### Finding the share of Ge replaced by Si at which Ge (diamond) reaches a target maximum zone-centre vibration frequency

To find the share of Ge replaced by Si that brings the maximum zone-centre vibration frequency of Ge (diamond) to 382.4 cm⁻¹ (tolerance 20.0 cm⁻¹), we ran a series of Tersoff calculations in LAMMPS. Only the settings 0, 37.5, 62.5, 75 and 100 % are accessible in the present set of runs.

Starting from 0 %, we obtain 329.9 cm⁻¹. 37.5 % was tried next, because the first run, made at the end of the range of settings, gave a value that was too low and left candidates on one side only. It gave 438.7 cm⁻¹. Neither 0 % nor 37.5 %, which are neighbouring settings, gives a result within the tolerance, although the target of 382.4 cm⁻¹ lies between their values. The closest result is that of 0 %, namely 329.9 cm⁻¹. A linear estimate between the two points gives about 18 %.